### Finding the pressure that gives TaS2 (CdI2 type) a target maximum zone-centre phonon frequency without LO shift

We look for the pressure that brings the maximum zone-centre phonon frequency without LO shift of TaS2 (CdI2 type) to 386.5 cm⁻¹, with a tolerance of 1.0 cm⁻¹. Each run uses PBE+D3(BJ) in VASP. For this task, you pick your runs from 0, 2, 4 and 8 GPa and from nothing else.

The first run, at 0 GPa, gives 377.5 cm⁻¹. The first value is too low, and the setting behind it already lies at the edge of the range. The remaining candidates all lie on one side, and 2 GPa comes next. It yields 386.1 cm⁻¹. That meets the target within the tolerance. The search ends here, after two runs.